This section searches 12 films with (100) faces that contain sulfur for a work function of 4.840 eV within 0.060 eV, calculating one candidate at a time with PBEsol in VASP 6.6.1. The mean nearest-neighbour distance of each candidate is known from earlier calculations and is listed in the following table.

```
candidate        crystal structure                    film  mean nearest-neighbour distance (Å)
Pb5Se3S2(100)               I4/mmm                   6.4 Å                                2.852
Ta3W3S2O10(100)                  –  10 Å, S at the surface                                2.043
TlFeNiS2(100)                I-4m2                   3.7 Å                                2.314
W2SO3(100)                       –  10 Å, S at the surface                                1.999
Ti3SO5(100)                      –  14 Å, S at the surface                                1.959
Ru3W3S2O10(100)                  –  10 Å, S at the surface                                1.971
RuS2(100)                     Pnnm                  11.3 Å                                2.219
CoSbS(100)                  Pmn2_1                   9.1 Å                                2.232
Bi2SO2(100)                 I4/mmm                   5.7 Å                                2.363
Sn7Se5S2(100)                 C2/m                   8.4 Å                                2.723
BaNiS2(100)                 P4/nmm                   8.7 Å                                2.427
V5S2O8(100)                      –  11 Å, S at the surface                                1.899
```

Earlier results for films with (100) faces that contain sulfur show that those with a larger mean nearest-neighbour distance mostly have a smaller work function. This guides the choice of the next candidate.

The first candidate is Bi2SO2(100), whose work function comes out as 4.306 eV. Since the value is too low, the search moves to a smaller mean nearest-neighbour distance and takes Ta3W3S2O10(100) (2.043 Å), which yields 4.705 eV. A straight line through the two latest results reaches the target at a mean nearest-neighbour distance near 1.935 Å. With 1.959 Å, Ti3SO5(100) is the nearest remaining candidate and gives 6.141 eV. A straight line through the last two results places the target at a mean nearest-neighbour distance of about 2.035 Å. Of the remaining candidates, W2SO3(100) comes nearest (1.999 Å), and it gives 4.719 eV. Being below the target, the result points to a crystal with a smaller mean nearest-neighbour distance. For Ru3W3S2O10(100), with 1.971 Å, the calculation gives 4.862 eV. The crystal sought has thereby been found, after five runs in total.